Among 12 crystals that contain tellurium, the aim is to find one whose density equals 8.1 g/cm³ to within 0.1 g/cm³. Candidates are calculated one after another with PBE+D3(BJ) in VASP 6.6.1.

The following table gives the known mean atomic mass of every candidate.

\begin{tabular}{lr}
\hline
candidate & mean atomic mass (u) \\
\hline
Nb2TeSeS2 (P3m1) & 76.1 \\
Bi3SbTe3Se3 (Pm) & 136.8 \\
ZrTeSe (P3m1) & 99.3 \\
TiMoTe3S (P3m1) & 93.1 \\
In2Bi2Te3 (R-3m) & 147.2 \\
Re4TeSe5S2 (P3m1) & 111.0 \\
TiTaTe4 (P-3m1) & 123.2 \\
ZrHfTeSe3 (P2\_1/m) & 105.7 \\
GaTlTeSe (R3m) & 120.2 \\
ScSbTe3 (P2/m) & 109.9 \\
AgSbTeO (P3m1) & 93.3 \\
TaBiTe4 (Pmn2\_1) & 150.1 \\
\hline
\end{tabular}

Within crystals that contain tellurium, earlier results link a higher mean atomic mass to a higher density in most cases. The candidates are chosen accordingly. The calculation for GaTlTeSe, taken first, yields 6.7 g/cm³. The result lies below the target. The search therefore moves to TaBiTe4, whose mean atomic mass is higher at 150.1 u, and obtains 8.1 g/cm³. The crystal therefore meets the requirement, and no further candidate is examined.